Suppose we need the maximum zone-centre phonon frequency without LO shift of CaSi (Cmcm) to be 426.30 cm⁻¹, to within 3.00 cm⁻¹. At which pressure does that happen? Calculations with PBEsol in ABINIT 10.8.3 can tell us. Before you choose, check which settings are available. The calculations exist only for 0, 2, 4, 6 and 8 GPa.

To begin, a run at 0 GPa yields 383.89 cm⁻¹. The first run already used a setting at the end of the range, and its value came out too low. That leaves only the settings on one side of it, so the next run uses 2 GPa. It gives 399.03 cm⁻¹. From the last two runs, a linear estimate puts the target at roughly 5.6 GPa. We take 6 GPa, the nearest available setting, and obtain 425.66 cm⁻¹. This result is close enough to the target of 426.30 cm⁻¹, and the search stops here after three runs.